### Finding the biaxial strain in the (001) plane that gives CdCu2SnTe2S2 (Fmm2) the wanted density

Here the target is a density of 5.583 g/cm³ for CdCu2SnTe2S2 (Fmm2), within 0.005 g/cm³, and the quantity we vary is the biaxial strain in the (001) plane. Calculations are done with PBEsol in VASP. Keep in mind that calculations are available only at 0, +1, +2 and +3 %, so the answer has to be one of these settings.

A first run at +3 % gives 5.552 g/cm³. So far the result is too low. Recall that stretching a crystal usually lowers its density. Following that, we try +2 % next and obtain 5.583 g/cm³. The target is met within the tolerance, and the search is complete.